This section follows a search through 12 films with (11-20) faces for a surface energy of 1.6 J/m², with a tolerance of 0.1 J/m², where each candidate was calculated in turn with PBEsol in GPAW.

For each candidate, the mean nearest-neighbour distance is already known from previous calculations and is shown below.

```
candidate,crystal structure,film,mean nearest-neighbour distance (Å)
Al3NiCu(11-20),P3m1,8.1 Å,2.4058
Co2NiSi6(11-20),P-3m1,7.5 Å,2.2946
Al2Ga2PdGe(11-20),R3m,8.6 Å,2.5279
SrZrPI(11-20),R3m,4.0 Å,2.7085
Ge3TeSeS(11-20),P3m1,5.9 Å,2.4788
TaSiC2(11-20),R3m,6.4 Å,1.8882
AgInTe2(11-20),P3m1,9.1 Å,2.7301
CdPbTeSe(11-20),R3m,8.5 Å,2.7279
Ba2N(11-20),R-3m,7.9 Å,2.5002
VSe(11-20),NiAs type,3.6 Å,2.4867
NaLi5P2(11-20),P3m1,4.3 Å,2.4679
LiInS2(11-20),R3m,7.5 Å,2.4511
```

Among films with (11-20) faces, a larger mean nearest-neighbour distance has mostly gone along with a lower surface energy in earlier results, which served as a guide in this search.

The first calculation, for Co2NiSi6(11-20), gives a surface energy of 1.8 J/m².

The value is too high, which points to a crystal with a larger mean nearest-neighbour distance, and Al3NiCu(11-20), whose mean nearest-neighbour distance is 2.4058 Å, yields 1.6 J/m².

That matches 1.6 J/m² within the tolerance, so this crystal is the one being looked for.